**Selection of a crystal by minimum direct gap from crystals of two elements**

The task was to identify which of 12 crystals of two elements has a minimum direct gap of 2.743 eV within 0.200 eV. The minimum direct gap was computed successively for individual candidates with RPBE in Quantum ESPRESSO 7.5. These calculations were performed on structures relaxed earlier with PBEsol. Below, each candidate is listed together with its known mean atomic mass.

| candidate | structure | mean atomic mass (u) |
|---|---|---|
| Al2O3 | Pbcn | 20.39 |
| In2O3 | Pbcn | 55.53 |
| Y2O3 | Pbcn | 45.16 |
| SiO2 | rutile | 20.03 |
| Ga2O3 | Pbcn | 37.49 |
| GeO2 | rutile | 34.88 |
| ZnS | P6_3mc | 48.72 |
| SiO2 | P3_121 | 20.03 |
| PbSe | rock salt | 143.09 |
| CdTe | zinc blende | 120.00 |
| AlSb | wurtzite | 74.37 |
| HfO2 | rutile | 70.16 |

Earlier results for crystals of two elements show that those with a higher mean atomic mass mostly have a smaller minimum direct gap. This trend was used to guide the choice among the candidates.

For PbSe, the first candidate, the calculation yields 0.349 eV.

As the result falls short of the target, we turned to a crystal with a lower mean atomic mass, namely CdTe (120.00 u), which yields 0.888 eV.

A straight line through the two most recent results meets the target at a mean atomic mass near 40.53 u. The nearest remaining candidate, Ga2O3 with 37.49 u, gives 2.826 eV.

This crystal thus satisfies the target of 2.743 eV within the tolerance and is the one sought.